# Screening of crystals that contain titanium for a target formation energy

Which of 11 crystals that contain titanium has a formation energy of -0.87 eV/atom, within 0.06 eV/atom? Candidates are calculated one after another with PBEsol, run in GPAW 26.7.0.

The candidates and their volume per atom, taken from earlier calculations:

```
candidate             volume per atom (Å³)
Ti4Ta2CrAlC4 (P-3m1)                12.471
ZrTiTa12 (R-3)                      17.864
Ti3SiO8 (Cmmm)                       9.757
ZrTiGe2 (Pmma)                      17.117
Hf2TiTaNbC5 (Imm2)                  11.288
TiCdSb2 (R3m)                       25.394
TiCu (Pnma)                         13.979
TiPdSi2 (Pmc2_1)                    14.530
TiAl2CoNi2 (Amm2)                   12.127
Ti2TaNb2N5 (C2/m)                   10.032
ZrTiC2 (P2/m)                       11.648
```

Earlier results for crystals that contain titanium show that those with a larger volume per atom mostly have a higher formation energy. This was used to guide the choice.

The first candidate is TiPdSi2, with a formation energy of -0.55 eV/atom.

Too high. Next comes Ti4Ta2CrAlC4, whose volume per atom is smaller (12.471 Å³). Result: -0.63 eV/atom.

The value lies above the target. A smaller volume per atom is therefore sought, and ZrTiC2, at 11.648 Å³, gives -0.06 eV/atom.

For ZrTiC2, the result went the wrong way, contrary to expectation from the volume per atom. Other factors evidently play a part. The search is continued. To bring the result down, Ti3SiO8 is calculated next, with a smaller volume per atom of 9.757 Å³. It gives -2.96 eV/atom.

A linear estimate from the last two results places the target near a volume per atom of 11.120 Å³. The closest remaining candidate, Hf2TiTaNbC5 at 11.288 Å³, gives -0.86 eV/atom.

This crystal meets the target. The search was completed in five runs.